Which of 14 crystals that contain aluminium has a band gap of 3.1 eV, within 0.2 eV? To find out, we run PBE+D3(BJ) calculations in ABINIT, one candidate per run. For the structures, we used ones already relaxed with PBEsol, a separate method from the one used here.

Here is the mean atomic mass of each candidate, which is already known:

| candidate | mean atomic mass (u) |
|---|---|
| Al2GaN3 (P3m1) | 27.62 |
| AlGa3In2P6 (P3m1) | 54.30 |
| Al2AsP (P-4m2) | 39.96 |
| GaAl3N4 (P3m1) | 25.84 |
| Al3InAs2P2 (Fmm2) | 50.94 |
| LuAlO3 (R3c) | 49.99 |
| AlInAsP (I2_12_12_1) | 61.92 |
| KAlTe2 (I4/mcm) | 80.32 |
| LuAl2InO6 (R3) | 43.97 |
| AlGa3In2Sb6 (P3m1) | 99.70 |
| Al4SbAs2P (I-4) | 51.31 |
| AlGaIn2O6 (R3) | 42.23 |
| Al2Ga3As2P3 (Imm2) | 50.59 |
| Al2O3 (R-3) | 20.39 |

Because earlier results for crystals that contain aluminium show a higher mean atomic mass mostly paired with a smaller band gap, the mean atomic mass guides which candidate to try.

Starting with Al2Ga3As2P3, we get a band gap of 1.5 eV. This undershoots. The search turns to GaAl3N4, whose mean atomic mass is lower at 25.84 u. The result is 3.4 eV. From a straight line through the last two results, we'd want a mean atomic mass around 29.75 u. That points to Al2GaN3 (27.62 u), with a result of 3.0 eV. Finally, Al2GaN3 comes out at 3.0 eV, close enough to 3.1 eV, and we stop after three runs.